The question here: at what biaxial strain in the (0001) plane does the mean nearest-neighbour distance of Ge (P6_3/mmc) reach 2.449 Å, within 0.001 Å? We answer it with Tersoff calculations in LAMMPS. In this set of calculations, runs are possible at 0, +1.5, +3 and +4.5 % and nowhere in between.

Our first calculation is at +1.5 %, and it gives 2.453 Å. So far the result is too high. We know that stretching a crystal usually moves its atoms apart. That points us to 0 %, and this run gives 2.449 Å. This lands close enough to 2.449 Å, and we stop.